Which strain along [111] under uniaxial stress puts the density of ZnTe (zinc blende) at 5.67 g/cm³, allowing 0.01 g/cm³ either way? Runs with PBEsol in Quantum ESPRESSO provide the answer. Runs were possible at a fixed set of values, namely 0, +1, +2 and +3 %.

A first run at 0 % returns 5.75 g/cm³. So far the value is too high. Physics tells us that stretching a crystal usually lowers its density. That points the search toward +1 %. The run there gives 5.71 g/cm³. A linear estimate from the last two runs puts the target near +2.0 %. We run at +2 %, the nearest setting. The result is 5.68 g/cm³. That counts as a match for 5.67 g/cm³. The search stops after three runs.